The question is which thickness of a film with (11-20) faces brings the electron affinity of ZnCdSe2 (R3m) to 4.226 eV, within 0.030 eV. Calculations with PBEsol in Quantum ESPRESSO answer it. Runs are possible only at 4.1, 6.2, 8.3 and 10.3 Å.

First setting: 4.1 Å. Result: 3.672 eV. The first setting lay at the edge of the range. The resulting value was too low. The search could only continue in one direction. It continued with 8.3 Å. The value there is 4.147 eV. The last step helped but fell short. At 10.3 Å, further along, the result is 4.227 eV. This meets the target of 4.226 eV within the tolerance. The search stops after three runs.